### HfTaSnS6 (P3m1): matching a target density by varying the pressure

The question was at which pressure the density of HfTaSnS6 (P3m1) reached 5.94 g/cm³, within 0.03 g/cm³. We answered it with PBE+D3(BJ) calculations in VASP. The available settings were 0, 1, 2, 3 and 4 GPa. No others could be used.

At 4 GPa, the first run gave 6.45 g/cm³. We had a value that was too high. The physics was clear: pressure raises the density. So 2 GPa came next. Its result was 6.23 g/cm³. From the last two runs, a straight line gave about -0.6 GPa. We took 0 GPa, the closest available. It gave 5.95 g/cm³. The result was close enough to the target of 5.94 g/cm³. The search ended after three runs.